Finding the biaxial strain in the (0001) plane at which CdSnO3 (R-3) reaches a target minimum direct gap

For CdSnO3 (R-3), we searched for the biaxial strain in the (0001) plane yielding a minimum direct gap of 1.253 eV within 0.004 eV, with each run calculated at the PBEsol level in Quantum ESPRESSO. Runs can be carried out only at -1.5, -1, -0.5 and 0 %, with no intermediate settings.

The first run, at 0 %, gives 1.169 eV. With the first run placed at one end of the range of settings and its result too low, all remaining candidates lie on a single side. Among them, −0.5 % comes next, and it gives 1.200 eV. A straight line through the last two runs reaches the target at about −1.35 %. The nearest available setting is −1.5 %, which gives 1.251 eV. With this result inside the tolerance, the search stops, having taken three runs in total.